The question is which of 10 crystals of space group I4mm has a degree of spin polarisation near the Fermi level of 32 %, to within 2 %. The degree of spin polarisation near the Fermi level is calculated for one candidate at a time with SIESTA 5.4.2 at the LDA level. Before these calculations, the structures were relaxed using PBEsol. The candidates, together with their mean atomic mass, already known, are set out below.

| candidate | mean atomic mass (u) |
|---|---|
| HfTiCrN3 | 53 |
| HfTi3CrN5 | 44 |
| HfVRuN3 | 62 |
| Ti3CrMoN5 | 36 |
| ZrTi3CrN5 | 36 |
| CaCr2AsP | 50 |
| CaCo2AsP | 53 |
| BaHfFeO4 | 62 |
| CaMn2AsP | 51 |
| HfCrRuN3 | 62 |

Earlier results for crystals of space group I4mm show that those with a higher mean atomic mass mostly have a higher degree of spin polarisation near the Fermi level, and this guides the choice of candidate.

The first candidate is Ti3CrMoN5, whose degree of spin polarisation near the Fermi level comes out at 2 %.

The next candidate, CaCr2AsP, has a higher mean atomic mass, namely 50 u, since the last result was too low. Its value is 25 %.

Being too low, the result points towards a higher mean atomic mass. The choice falls on HfTiCrN3 (53 u), which gives 7 %.

That HfTiCrN3 moves the result away from the target indicates that the mean atomic mass is only a partial guide. The search is continued. Being too low, the result points towards a higher mean atomic mass. The choice falls on HfVRuN3 (62 u), which gives 31 %.

As the value lies within the tolerance of the target, this crystal is the one sought, found after four runs.